**Finding the strain along [100] under uniaxial stress that gives Zr5C2N3 (C2/m) a chosen volume per atom**

Suppose we need the volume per atom of Zr5C2N3 (C2/m) to be 12.46 Å³, within 0.01 Å³. We find the strain along [100] under uniaxial stress that achieves this by calculating with r2SCAN in VASP at one setting after another. The calculations can only be run at the following settings: -0.75, 0, +0.75 and +1.5 %.

Our first calculation is at 0 %. The result is 12.48 Å³. The result so far is too high. Since stretching a crystal usually gives it more volume, the next setting should lie on the side that corrects this, so we ran -0.75 %, which gave 12.43 Å³. The search ends without a setting that meets the target. The target of 12.46 Å³ lies between the results for -0.75 % and 0 %, which are neighbouring settings, but neither result is within the tolerance. The closer of the two is 0 %, with 12.48 Å³. A straight line between the two results reaches the target at about -0.30 %.